## Search over biaxial strain in the (010) plane for a wanted strain normal to the plane of H4C9N2O (C2/m)

For H4C9N2O (C2/m), the biaxial strain in the (010) plane was sought at which the strain normal to the plane equals -0.212 %, within 0.040 %. The answer was obtained from r2SCAN+rVV10 calculations in the unnamed code. No runs can be made at settings other than -2, -1, +1 and +2 %.

The search was started at -2 %, where 0.609 % was obtained. Because the result so far was too high and a crystal that is stretched in a plane usually gets thinner across it, +1 % was chosen next. It gave -0.189 %. The tolerance is met by this value, so the search was concluded.